# Finding the share of Cl replaced by Br at which Cs2SnI3Cl3 (Fmm2) reaches a wanted mean nearest-neighbour distance

At which share of Cl replaced by Br does the mean nearest-neighbour distance of Cs2SnI3Cl3 (Fmm2) reach 3.0687 Å, within 0.0050 Å? We answer this with PBE calculations in VASP. Runs can be performed at 0, 33.3, 66.7 and 100 %, but not at any intermediate setting.

The first calculation, at 0 %, yields 2.9676 Å.

A value that is too low at an end setting leaves only one direction open. Moving that way, we try 66.7 % next and find 3.0189 Å.

Going further in the same direction, to 100 %, yields 3.0668 Å.

This lies within the tolerance, which completes the search.